**Selection of a crystal of prescribed volume per atom from crystals that contain mercury**

Sequential PBE calculations in VASP 6.6.1 are used to identify, among 10 crystals that contain mercury, a crystal with a volume per atom of 14.9 Å³ within 0.5 Å³.

The mean atomic mass of each candidate is known beforehand and listed below.

```
candidate       structure  mean atomic mass (u)
LiGdHg2           Heusler                141.34
Li8MgCo4Hg3         P-42m                 57.33
AuHg2PtGe2           R-3m                156.41
Ti10CoHg6           P-31m                102.42
ZnHg2Se3               C2                117.25
CdCo2Hg3             Cmmm                138.67
MgHgS2             P4/mmm                 72.25
ZrHgB2O6              R-3                 40.94
HgCdSe2              P3m1                117.74
AlInHg       half-Heusler                114.13
```

Earlier results for crystals that contain mercury show that a higher mean atomic mass mostly accompanies a larger volume per atom. This trend guides the choice of candidates.

The first candidate, AuHg2PtGe2, gives a volume per atom of 22.3 Å³.

Since the result is too high, the next candidate has a lower mean atomic mass. Ti10CoHg6, with 102.42 u, gives 18.3 Å³.

A linear estimate in mean atomic mass gives about 56.53 u. The best match left is Li8MgCo4Hg3 (57.33 u), with 15.2 Å³.

This is the crystal that was sought, and the search ends.